**Finding the pressure that gives Al5BN6 (P3m1) a chosen band gap**

The question here is which pressure sets the band gap of Al5BN6 (P3m1) to 4.79 eV, within 0.02 eV, and we answer it with r2SCAN calculations in VASP 6.6.1. Calculations are possible at 0, 2.5, 5, 7.5 and 10 GPa and at no intermediate or further settings.

The search begins at 0 GPa, where the result is 4.69 eV. A first result below the target at the outermost setting leaves only one direction open. The search therefore turns to 5 GPa and finds 4.90 eV. A straight line through the last two runs reaches the target at about 2.4 GPa. The nearest available setting is 2.5 GPa, and it gives 4.80 eV. At 2.5 GPa we reach 4.80 eV, close enough to 4.79 eV, so the search stops after three runs.